Target: a uniaxial stress of 1.49 GPa for SiGe (R-3m), within 0.30 GPa. Variable: strain along [11-20] under uniaxial stress. Method: PBEsol in VASP 6.6.1. The calculations can be done at -2, -1, +1 and +2 % and at no other setting.

Start at -1 %. Result: -1.46 GPa. Because more stretching needs more tensile stress and the current value is too low, the next setting to try is +2 %. This yields 2.71 GPa.

Draw a straight line through the last two results. It meets the target at roughly +1.1 %. Next run: +1 %, giving 1.39 GPa. That meets the tolerance, and the search stops after three runs.